Na3V6N11 (P4bm): determination of the strain along [100] under uniaxial stress required for a specified mean nearest-neighbour distance

The task is to find the strain along [100] under uniaxial stress at which the mean nearest-neighbour distance of Na3V6N11 (P4bm) reaches 1.914 Å, to within 0.001 Å. Calculations with PET-OMat-S in UPET are used to answer it. For this study, calculations are possible at -3, -2, -1 and 0 % and at no other setting.

We began at -1 %, which gives 1.919 Å. It is known that stretching a crystal usually moves its atoms apart. As the present value is too high, the next run uses -3 %, which returns 1.910 Å. The last two runs, joined by a straight line, point to about -2.1 %. The run at -2 %, the nearest available, gives 1.914 Å. That is close enough to the target, and the search stops at this point.